Searching crystals that contain cobalt for a target mean nearest-neighbour distance

Here the aim was a mean nearest-neighbour distance of 2.4600 Å, within 0.0200 Å, among 13 crystals that contain cobalt. Each candidate was calculated in turn at the WC level in SIESTA.

The table below lists the known mean atomic mass of each candidate.

```
candidate            mean atomic mass (u)
TiCoSi (Pnma)                        45.0
MnFeCoNi (Pmmm)                      57.1
ZrHfCo4Si4 (Cmmm)                    61.8
Li2HfCoP2 (P-4m2)                    52.2
CoCuW6 (Pm-3)                       153.2
CoPt (P4/mmm)                       127.0
BaSrCoNiO5 (Pmmm)                    47.0
Li2CoGeO4 (P2/m)                     26.2
CdCoSb4 (P2_1/c)                    109.7
CoPd3B4 (Pm)                         52.7
Co3Ni2Si10 (I4/mmm)                  38.3
TiCo (CsCl type)                     53.4
AlCo (CsCl type)                     43.0
```

In earlier results for crystals that contain cobalt, those with a higher mean atomic mass were mostly found to have a larger mean nearest-neighbour distance, and the candidates were selected accordingly.

1. With BaSrCoNiO5 as the first candidate, the mean nearest-neighbour distance is 2.0419 Å.
2. With the value below the target, we turned to CoPt, whose mean atomic mass is higher at 127.0 u, giving 2.6303 Å.
3. Following the linear estimate of about 103.8 u for the mean atomic mass, the next candidate was CdCoSb4 (109.7 u), which yields 2.5669 Å.
4. Being too high, the value calls for a lower mean atomic mass. For MnFeCoNi, with 57.1 u, the result is 2.4531 Å.

With this result within the tolerance, the crystal meets the target of 2.4600 Å, and no further candidates were examined.